We want to find the biaxial strain in the (110) plane at which the volume per atom of LiVMnF6 (P4_2nm) reaches 11.215 Å³, within 0.020 Å³. To answer this, we run calculations with PBEsol in Quantum ESPRESSO. For this question, the available settings are -2.25, -1.5, -0.75 and 0 %, and we cannot compute any values in between.

We begin with a run at -2.25 %, which gives 11.086 Å³. So far the result is too low. We know that stretching a crystal usually gives it more volume. This points to -0.75 %, which yields 11.328 Å³.

The last two runs suggest, by a straight line, that the target lies at about -1.45 %. We therefore run at -1.5 %, the closest available choice, and get 11.207 Å³. This lies within the tolerance of the target, so the search ends after three runs.